# A target maximum zone-centre phonon frequency without LO shift sought within crystals of space group P-3m1 that contain sulfur

This entry records the search for a crystal, among 11 crystals of space group P-3m1 that contain sulfur, with a maximum zone-centre phonon frequency without LO shift of 346.4 cm⁻¹, within 7.0 cm⁻¹. The maximum zone-centre phonon frequency without LO shift is calculated with PET-OMAD-S in UPET 0.3.1, one candidate at a time. For all candidates, the mean atomic mass is available in advance, as shown below.

```
candidate  mean atomic mass (u)
CdPb2Te2S                   136
Sn3Te2S                     107
La2SO2                       68
Ge3Te2S                      84
Sn3SeS2                      83
Bi2SO2                       96
Pb3Te2S                     151
Mg2SnS3                      44
Ge6SeS5                      56
Cd2SnS3                      73
SnPb2S3                     105
```

Among crystals of space group P-3m1 that contain sulfur, earlier results indicate that a higher mean atomic mass mostly goes with a lower maximum zone-centre phonon frequency without LO shift. The choice of candidates follows this trend.

For the first candidate, Sn3Te2S, the calculation yields 172.2 cm⁻¹. This lies below the target. With its lower mean atomic mass of 44 u, Mg2SnS3 is calculated next and gives 344.0 cm⁻¹. This lies within the tolerance around the target of 346.4 cm⁻¹, so this crystal is the one sought. The search required two runs.